This section describes a search among 8 crystals of the WC type that contain phosphorus for a mean nearest-neighbour distance of 2.9432 Å (tolerance 0.0200 Å). Candidates were calculated sequentially with r2SCAN in VASP 6.6.1.

The table below lists the candidates together with their mean atomic mass, which is known in advance.

| candidate | mean atomic mass (u) |
|---|---|
| GaP | 50 |
| BiP | 120 |
| InP | 73 |
| BP | 21 |
| CoP | 45 |
| AlP | 29 |
| TaP | 106 |
| NbP | 62 |

Among crystals of the WC type that contain phosphorus, a higher mean atomic mass has in earlier results mostly gone with a larger mean nearest-neighbour distance. The selection of candidates was guided accordingly.

We began with InP, obtaining a mean nearest-neighbour distance of 2.7907 Å.

As the result falls short of the target, we turned to TaP, whose mean atomic mass is higher (106 u). The calculated value is 2.5332 Å.

That TaP lies further from the target than expected shows that the mean atomic mass is not all that matters. As the result falls short of the target, we turned to BiP, whose mean atomic mass is higher (120 u). The calculated value is 2.9360 Å.

The search thus ends with this crystal, whose value agrees with the target of 2.9432 Å within the tolerance.